Finding the biaxial strain in the (0001) plane that gives HfTi2CN2 (P3m1) a chosen density

At which biaxial strain in the (0001) plane does the density of HfTi2CN2 (P3m1) come to 8.23 g/cm³? The tolerance is 0.02 g/cm³. To answer this, I ran RPBE calculations in Quantum ESPRESSO 7.5. Runs are possible only at the following settings: -1.2, 0, +1.2 and +2.4 %.

At 0 %, the first run gives 8.09 g/cm³. So far the result is too low. Since stretching a crystal usually lowers its density, the next setting should be -1.2 %. The run with -1.2 % gives 8.23 g/cm³. This result is within the tolerance of the target. The search ends here.